Among 8 point defects in crystals that contain silicon, the search looks for one whose maximum gap near the Fermi level comes to 1.885 eV, give or take 0.030 eV, calculating candidates one by one with GFN1-xTB in tblite. The table below gathers the change in volume per atom of each candidate, taken from earlier calculations.

| candidate | crystal structure | defect | change in volume (%) |
|---|---|---|---|
| Si7Ge | R3m | As-doped, +1% biaxial strain in the (0001) plane, cell of 32 atoms | −0.1 |
| SiGe | R3m | 6.25% P, +0.5% biaxial strain in the (0001) plane | −0.1 |
| Si3Ge | R3m | B-doped, +4.5% biaxial strain in the (0001) plane, cell of 28 atoms | −1.9 |
| SiC3 | P3m1 | As-doped, cell of 36 atoms | 0.5 |
| Si5Ge2 | Imma | 12.5% C | −4.1 |
| TiSi5C6 | P3m1 | Sb-doped, cell of 48 atoms | 0.6 |
| Si7SnC8 | F-43m | Al-doped, cell of 32 atoms | 1.0 |
| TiSi4C5 | R3m | Sb-doped, cell of 40 atoms | 0.9 |

In earlier calculations on point defects in crystals that contain silicon, a larger change in volume per atom has mostly been accompanied by a larger maximum gap near the Fermi level, which gives the search a sensible direction. The search starts with SiGe with 6.25% P, which gives 0.202 eV. Being too low, the result points towards a larger change in volume per atom, so Al-doped Si7SnC8 is tried next. Its change in volume per atom is 1.0 %, and it yields 1.897 eV. This is within the tolerance of the target value, so this crystal is the answer.